### Matching a wanted surface energy among films that contain chromium

Here the aim is to find, among 11 films that contain chromium, one with a surface energy of 0.8 J/m², within 0.1 J/m². The calculations use SevenNet-l3i5 in SevenNet 0.13.0 and cover one candidate at a time.

Below, the mean nearest-neighbour distance of each candidate is given. All values stem from earlier calculations.

| candidate | crystal structure | film | mean nearest-neighbour distance (Å) |
|---|---|---|---|
| NbCr2WN2(100) | P4/nmm | 6.0 Å | 1.98 |
| Cr2C(10-10) | P-3m1 | 12.1 Å | 1.95 |
| CrMo3C2N2(11-20) | P-6m2 | 7.1 Å | 2.04 |
| CrCuS2(11-20) | R3m | 3.5 Å | 2.26 |
| TiCrC2(11-20) | R-3m | 8.8 Å | 1.97 |
| Cr2AlAs(100) | P2_1 | 9.3 Å | 2.38 |
| Cr3Te2Se(11-20) | P-6m2 | 7.6 Å | 2.67 |
| CrNiTe2(010) | Imm2 | 5.7 Å | 2.63 |
| CrFeAs2(010) | Pmc2_1 | 18.1 Å | 2.35 |
| NbCrC(100) | P4/nmm | 6.2 Å | 1.99 |
| Cr2Al(110) | I4/mmm | 4.1 Å | 2.36 |

The choice is guided by earlier results. For films that contain chromium, those with a larger mean nearest-neighbour distance mostly show a lower surface energy.

1. The search begins with CrFeAs2(010), which gives 1.8 J/m².
2. The value is too high. So the search moves to a larger mean nearest-neighbour distance. The next candidate is CrNiTe2(010) (2.63 Å), which gives 0.7 J/m².

This crystal fits. Two runs were made in all.